**Finding the pressure that gives SnPbO2 (Cmc2_1) a chosen lattice parameter c**

Using r2SCAN+rVV10 in the unnamed code, we vary the pressure for SnPbO2 (Cmc2_1) until its lattice parameter c comes to 11.50 Å, within 0.03 Å. Keep in mind that runs can be done only at 0, 1.5, 3 and 4.5 GPa.

Starting at 0 GPa, we get 11.90 Å. The current result is too high. We know that pressure usually shortens the lattice parameters, so we move to 3 GPa, and the value there is 11.49 Å. This result is close enough to 11.50 Å, so we stop here. If we interpolate between the runs, 11.50 Å itself corresponds to about 2.93 GPa.